## Finding the right strain along [100] under uniaxial stress for a chosen volume per atom in TiAl4Ag2Mo (P4/mmm)

At which strain along [100] under uniaxial stress does the volume per atom of TiAl4Ag2Mo (P4/mmm) reach 15.56 Å³, give or take 0.01 Å³? Calculations with PBEsol in VASP can answer that. Runs are possible at -1, -0.5, 0, +0.5 and +1 %, and at no other settings.

The first run, at -1 %, gives 15.45 Å³.

With the current value too low, we can use a simple physical fact. Stretching a crystal usually gives it more volume. Following this, the search moves to -0.5 % and obtains 15.47 Å³.

The result moved toward the target without reaching it. A run further on, at 0 %, gives 15.50 Å³.

Drawing a straight line through the last two results puts the target near +1.00 %. We take +1 %, the closest setting on offer, and get 15.55 Å³.

That is within the tolerance, so the search ends here after four runs.